Identifying a crystal with the required band gap among crystals of space group Pmn2_1

From a set of 13 crystals of space group Pmn2_1, a crystal with a band gap of 0.30 eV is sought, with a tolerance of 0.05 eV. The band gap is computed for one candidate at a time using rev-vdW-DF2 in VASP. For all candidates, the formation energy has already been calculated. The values are collected below.

| candidate | formation energy (eV/atom) |
|---|---|
| WSnSe4 | -0.28 |
| SnPbSe2 | -0.50 |
| SiSnTe2F2 | -1.22 |
| In2NCl | -0.23 |
| Sn2PF | -0.84 |
| HgSnTeS | -0.13 |
| SrSiS2F2 | -2.07 |
| WMoO6 | -2.15 |
| Mo2Te3Se | -0.35 |
| Ge2PBr | -0.28 |
| ZnSnTe2 | -0.20 |
| TaCrTe4 | -0.22 |
| GeSnSeS | -0.42 |

In earlier results for crystals of space group Pmn2_1, those with a higher formation energy have mostly shown a smaller band gap. The search makes use of this relation when selecting candidates.

GeSnSeS is taken as the first candidate. The calculated band gap is 0.77 eV.

This is too high, so a crystal with a higher formation energy is chosen next: HgSnTeS, with a formation energy of -0.13 eV/atom. It gives 0.00 eV.

A straight line through the last two results places the target at a formation energy of about -0.24 eV/atom. Of the remaining candidates, In2NCl comes closest, at -0.23 eV/atom, and gives 0.81 eV.

The target has been exceeded, which calls for a higher formation energy. The next candidate is ZnSnTe2, with -0.20 eV/atom, and the result is 0.30 eV.

This crystal meets the criterion, and no further candidates need to be examined.